The target is a mean nearest-neighbour distance of 2.9691 Å for LuGa3 (Cu3Au type), within 0.0020 Å, and the setting to find is the strain along [111] under uniaxial stress. The runs used PBE in the unnamed plane-wave code. The available settings for runs are 0, +1.5, +3 and +4.5 %, and no others.

Starting at +3 % gives 2.9598 Å.

The value is too low. With only one run the direction is unknown, so I tried +1.5 %, which gives 2.9705 Å.

The target is met at +1.5 %, with 2.9705 Å, after two runs in total.